This protocol describes a search for the isotropic strain at which the pressure of KTaO3 (cubic perovskite) equals 8.3 GPa within 1.0 GPa. All runs use LDA in the unnamed plane-wave code. In this protocol, the allowed settings are fixed to -3, -2.4, -1.8, -1.2 and −0.6 %. Intermediate settings cannot be run.

The starting point is −1.8 %, with a result of 13.4 GPa. Known from physics: compressing the lattice raises the pressure. With the current value too high, the search moves to −0.6 % and obtains 4.1 GPa. A straight line through the last two runs reaches the target at about −1.14 %. The nearest available setting is −1.2 %, which gives 8.6 GPa. The result is within the tolerance, which completes the search. In total we made three runs.